The pressure is varied until the band gap of AsI3 (R-3) lies within 0.010 eV of 2.092 eV. The band gap is obtained with r2SCAN+D3(BJ) in VASP. Only the settings 0, 0.5, 1 and 1.5 GPa are available for calculation.

Starting at 0 GPa, the result is 2.363 eV. At the starting setting, which lies at one end of the range, the value came out too high. All remaining candidates lie on one side of this setting. Of these, 1 GPa was run next. Its result is 2.147 eV. The change was in the right direction but too small. A run further on, at 1.5 GPa, gives 2.095 eV. The target is met within the tolerance. The search ends with this run.